This search looks for the biaxial strain in its plane that gives ZnCdCl4 (single layer) a minimum direct gap of 4.606 eV, within 0.006 eV. All runs use r2SCAN in VASP 6.6.1. Before these calculations, all structures were relaxed with PBE. The available settings are 0, +0.5, +1 and +2 %, and no others can be run.

The first run, at 0 %, gives 4.728 eV. With the first run at one end of the range and its value too high, the remaining choices all lie on one side. Running +1 % gives 4.671 eV.

A straight line through the last two runs reaches the target at about +2.14 %. The nearest available setting is +2 %, which gives 4.604 eV. This falls inside the tolerance, so the search is finished.